### Selecting among crystals of space group Fm-3m by their Young's modulus

Which of 11 crystals of space group Fm-3m has a Young's modulus of 79 GPa, within 8 GPa? The Young's modulus was calculated for one candidate at a time with MACE-MPA-0 in MACE.

The following table lists the mean nearest-neighbour distance of each candidate, taken from earlier calculations.

| candidate | mean nearest-neighbour distance (Å) |
|---|---|
| Ca6Sb2AsN | 2.6907 |
| Ni7Au | 2.5571 |
| BaSrPb2O6 | 2.3386 |
| Ba2ZrPbO6 | 2.3034 |
| SrGe2PbO6 | 2.1061 |
| Cs2HfCl6 | 2.7640 |
| Ta3Nb | 2.8734 |
| PrCd3 | 3.1732 |
| MnCo6Pt | 2.5594 |
| Ba2TiSnO6 | 2.1872 |
| ZnFe6HgC2 | 2.0778 |

Within crystals of space group Fm-3m, the mean nearest-neighbour distance and the Young's modulus have mostly moved in opposite directions in earlier results, those with a larger mean nearest-neighbour distance having a lower Young's modulus. The next candidate is chosen accordingly.

Starting with Ni7Au, the result is 221 GPa. As the result exceeds the target, the search moves to a larger mean nearest-neighbour distance. The next candidate, PrCd3 (3.1732 Å), yields 58 GPa. The value lies below the target. Ta3Nb, whose mean nearest-neighbour distance is smaller at 2.8734 Å, is therefore calculated next and gives 83 GPa. Since the value is within the tolerance, this crystal is identified as the one sought, and no further candidates need to be examined.